At which biaxial strain in the (0001) plane does the density of Ni2Pt (P-3m1) reach 14.08 g/cm³, within 0.02 g/cm³? MEAM calculations in LAMMPS 22 Jul 2025 are used to find out. Runs are available only at -3, -2, -1 and 0 %.

We begin at 0 % and obtain 13.77 g/cm³. The last result is too low. Given that stretching a crystal usually lowers its density, the search continues with -1 %. The result there is 13.92 g/cm³.

A linear estimate from the last two runs puts the target near -2.1 %. The closest setting available is -2 %, and it yields 14.07 g/cm³. This meets the target of 14.08 g/cm³ within the allowed deviation. No further runs are needed.